A maximum atomic spin moment of 1.228 μB, within 0.004 μB, was sought for HfVSe4 (P2/m) by varying the biaxial strain in the (100) plane. All runs were performed with PBE+D3(BJ) in GPAW. No settings other than -1.5, -0.75, 0, +0.75 and +1.5 % can be used in the calculations.

The first run, at 0 %, gave 1.196 μB. As the value was too low and the direction of change was not yet known, a second run was made at +0.75 %. It gave 1.212 μB.

According to a straight line through the two latest results, the target lies at about +1.50 %. At +1.5 %, the nearest possible setting, 1.226 μB was obtained. This lies within the tolerance, and the search was ended after three runs.